We want the biaxial strain in the (0001) plane at which the minimum direct gap of GeBi4Te7 (P-3m1) comes to 0.72 eV, give or take 0.01 eV. Calculations with HSE06@PBE in GPAW 26.7.0 should tell us. Structural relaxation was done separately and earlier, with rev-vdW-DF2. The settings available for runs are -1, -0.5, 0 and +0.5 %, and only those.

Starting point: 0 %, which gives 0.65 eV. Since the result is too low and a single run gives no direction, we add a run at -1 %, which gives 0.72 eV. That is inside the tolerance, so the search stops here after two runs.